Question: at which thickness of a film with (001) faces does the electron affinity of Li4PH (I4_1/a) come to 1.56 eV, within 0.01 eV? I answer it with MS2 calculations in GPAW. Structural relaxation was done separately, with r2SCAN. I can only run the calculation at 6, 9, 12.1 and 15.1 Å.

I start at 12.1 Å. It gives 1.81 eV. Too high. One run does not show which way to go, so I try 9 Å. It gives 1.69 eV. Closer, not there yet. I continue to 6 Å and get 1.56 eV. This result is within the tolerance, so no further runs are needed.